The question is which of 10 crystals of space group I4/mcm reaches a minimum direct gap of 1.515 eV, to within 0.100 eV. Each candidate is calculated separately with mBJ, using VASP 6.6.1. All structures had first been relaxed with PBEsol. The properties were then calculated with another method.

The table below lists the mean atomic mass of each candidate, which is already known.

| candidate | mean atomic mass (u) |
|---|---|
| MgTiO3 | 24.03 |
| MgSnO3 | 38.20 |
| TlAgI2 | 141.51 |
| AlTlSe2 | 97.33 |
| RbLuTe2 | 128.91 |
| SrHfO3 | 62.82 |
| NaInTe2 | 98.25 |
| ZnPbTe2 | 131.94 |
| LuTlTe2 | 158.64 |
| MgHfO3 | 50.16 |

To decide which candidate to try, we use what is known about crystals of space group I4/mcm. Earlier results show that those with a higher mean atomic mass mostly have a smaller minimum direct gap.

Candidate 1 is MgHfO3, with a calculated minimum direct gap of 4.402 eV. The result is above the target. The next choice is a crystal with a higher mean atomic mass: ZnPbTe2, at 131.94 u. It gives 0.362 eV. Linear estimate from the last two results: mean atomic mass about 108.60 u. The nearest remaining candidate, NaInTe2 at 98.25 u, gives 1.416 eV. No further crystals need to be checked, because this result is within the tolerance. This crystal is the one that was looked for.